Among 11 crystals of space group Imm2, a crystal with a mean nearest-neighbour distance of 2.25 Å ± 0.03 Å is sought. Candidates are calculated one after another using SIESTA at the AM05 level. For guidance, the mean atomic mass of every candidate, known in advance, is tabulated below.

| candidate | mean atomic mass (u) |
|---|---|
| Zn3Cd2TeS4 | 67.7 |
| Al2W2S5O3 | 52.5 |
| Ta2Mo2Si7Ge | 68.6 |
| SiGe | 50.4 |
| TiNb3N2 | 59.1 |
| SnPb2TeS2 | 120.8 |
| TiVWN3 | 54.1 |
| Ta2V2Si7Ge | 61.1 |
| Ga2Te3 | 104.4 |
| BaSrSn2Se6 | 93.6 |
| GeBi2Te3Se | 136.1 |

Earlier results for crystals of space group Imm2 show that those with a higher mean atomic mass mostly have a larger mean nearest-neighbour distance. This is used to guide the choice of candidates.

TiVWN3 was calculated first and yielded 2.06 Å. Being below the target, the result points to a higher mean atomic mass. For Ta2Mo2Si7Ge (mean atomic mass 68.6 u), the calculation gave 2.64 Å. A linear estimate from the last two points places the target near a mean atomic mass of 58.8 u. The closest remaining candidate is TiNb3N2, at 59.1 u, which yielded 2.07 Å. A straight line through the last two results put the target at a mean atomic mass of about 62.1 u. Of the remaining candidates, Ta2V2Si7Ge came nearest (61.1 u) and gave 2.61 Å. The search was ended without a match. On the basis of the results so far and the rule that guided the search, the wanted crystal is expected to have a mean atomic mass between 59.1 u and 61.1 u, but none of the untried candidates falls in that range. The closest result was obtained for TiNb3N2, at 2.07 Å.